# Band gap of Mg2SiSnN4 (I-4) as a function of biaxial strain in the (001) plane

The aim is to establish the biaxial strain in the (001) plane for which the band gap of Mg2SiSnN4 (I-4) lies within 0.01 eV of 3.24 eV. To this end, runs at several settings were made with HSE06@PBE in GPAW. Before these calculations, the structures were relaxed with a different method, PBEsol. Only the settings 0, +1.5, +3 and +4.5 % are accessible to calculation.

The search begins at 0 %, where the value obtained is 3.38 eV.

The next run uses +3 % and gives 3.24 eV. It was chosen because the first run, at a setting at one end of the range, had given a value that was too high, which left only settings on one side. The result is thus close enough to the target, and the search is complete after two runs.